r2SCAN calculations in the unnamed code are used to find the biaxial strain in the (0001) plane at which the volume per atom of NiPdO2 (R-3m) equals 10.41 Å³ to within 0.02 Å³. Runs are available at -1, -0.5, 0, +0.5 and +1 % and at no other settings.

The first run, at 0 %, gives 10.56 Å³.

The value obtained so far is too high. Since stretching a crystal usually gives it more volume, the next run uses −1 %, which gives 10.41 Å³. That meets the target: at −1 % the result is 10.41 Å³, found after two runs.